Calculations with RPBE in VASP 6.6.1 serve to locate the biaxial strain in the (0001) plane at which GaAs (wurtzite) reaches a maximum zone-centre phonon frequency without LO shift of 246 cm⁻¹, within 1 cm⁻¹. Runs are possible at -1.5, -0.75, 0 and +0.75 % only, so the answer has to be one of these settings.

At −1.5 %, the first run yields 256 cm⁻¹.

With the first setting already at the limit of the range and its result too high, every remaining candidate lies on one side. Next in line is 0 %, with a result of 246 cm⁻¹.

Here the target of 246 cm⁻¹ is met within the tolerance, after two runs in total.